The question was which of 16 crystals that contain calcium had an elastic constant C33 of 82.88 GPa, within 7.00 GPa. We calculated the elastic constant C33 one candidate at a time, with PET-MAD-S 1.6 in UPET 0.3.1.

Earlier calculations had already given us the mean nearest-neighbour distance of all the candidates. They are listed here.

| candidate | structure | mean nearest-neighbour distance (Å) |
|---|---|---|
| CaPdBN | P4/nmm | 1.842 |
| CaZnCdSb2 | P3m1 | 2.873 |
| Ca3BBr3N2 | R32 | 2.211 |
| CaGa2GeTe | P6_3mc | 2.668 |
| Rb2CaZnF6 | P4/mmm | 2.252 |
| CaHgI3 | R3c | 3.145 |
| CaZn2SbP | P3m1 | 2.621 |
| Ca2Cu2AsP | P-6m2 | 2.591 |
| CaLiY6 | P-6m2 | 3.568 |
| Ca2WMoO8 | I-4 | 1.893 |
| Ca2ClF3 | R3m | 2.362 |
| Ca4Li2CdHg | R-3m | 3.289 |
| CaCdPF | P4/nmm | 2.526 |
| Ca2InAgSe4 | I-42m | 2.676 |
| Ca3Hf3Ge2C2 | P-4m2 | 2.446 |
| Ca2BiCl | P3m1 | 2.900 |

The choice was guided by earlier results for crystals that contain calcium, where those with a larger mean nearest-neighbour distance mostly had a lower elastic constant C33.

First up was Ca2WMoO8. Its elastic constant C33 was 130.35 GPa. Since the result was above the target, we moved to a larger mean nearest-neighbour distance and took Rb2CaZnF6 (2.252 Å), which gave 126.58 GPa. The value was too high. Next came Ca2Cu2AsP, a crystal with a larger mean nearest-neighbour distance (2.591 Å), and it gave 97.99 GPa. Joining the last two results with a straight line, we put the target at a mean nearest-neighbour distance of roughly 2.770 Å. We took Ca2InAgSe4, the closest one left at 2.676 Å, and got 41.44 GPa. With the result below the target, we chose CaZn2SbP, which had a smaller mean nearest-neighbour distance at 2.621 Å, and got 100.61 GPa. That was too high, so the next crystal had a larger mean nearest-neighbour distance. It was CaGa2GeTe, with 2.668 Å, and it gave 79.21 GPa. So this was the crystal we had been looking for.